## A worked search: matching a target mean nearest-neighbour distance among crystals that contain germanium

Which of 10 crystals that contain germanium has a mean nearest-neighbour distance of 2.0003 Å, within 0.0200 Å? We calculate the mean nearest-neighbour distance with PBEsol in VASP, one candidate at a time.

Before starting, it helps to list what we already know: the mean atomic mass of every candidate.

\begin{tabular}{lrr}
\hline
candidate & structure & mean atomic mass (u) \\
\hline
Co5PdSiGe2 & Amm2 & 64 \\
CuGe2 & Fmmm & 70 \\
ZrSi7Ge3C5 & Pm & 35 \\
Si2Ge3C3 & P3m1 & 39 \\
Si5Ge5C2 & Pm & 44 \\
Co5Pd3SiGe3 & P3m1 & 72 \\
Au2Ge2Te5 & P3m1 & 131 \\
SiGe3O8 & P3m1 & 31 \\
GeSnPb3C3 & Pm & 106 \\
Ti3Pt3Si2Ge & P-62m & 95 \\
\hline
\end{tabular}

When we look at earlier results for crystals that contain germanium, a higher mean atomic mass tends to go with a larger mean nearest-neighbour distance. That gives us a sensible way to choose.

First up is Ti3Pt3Si2Ge, for which we obtain 2.4929 Å. Too high. The next candidate should have a lower mean atomic mass, so we take Si5Ge5C2, at 44 u, and get 2.1713 Å. The result is above the target. Following the rule of thumb, we move to a lower mean atomic mass and choose SiGe3O8 (31 u), which gives 1.6712 Å. A linear estimate from the last two results suggests a mean atomic mass of about 40 u. Among the crystals still left, Si2Ge3C3 is nearest, at 39 u. Its result is 1.9929 Å. This crystal matches the target closely enough, and the search is complete.